At which biaxial strain in the (0001) plane does WMoTe4 (P-6m2) reach a volume per atom of 25.227 Å³, within 0.100 Å³? We answer that by running LDA calculations in SIESTA. The runs are limited to -3, -1.5, 0, +1.5 and +3 %, with nothing in between.

Starting at 0 %, we get 24.129 Å³. We know that stretching a crystal usually gives it more volume. With the current value too low, the sensible next step is +1.5 %, and that gives 24.664 Å³. If you draw a straight line through the last two points, it reaches the target near +3.1 %. So we go to +3 %, the closest available, and get 25.209 Å³. That lands inside the tolerance around the target of 25.227 Å³, so we stop.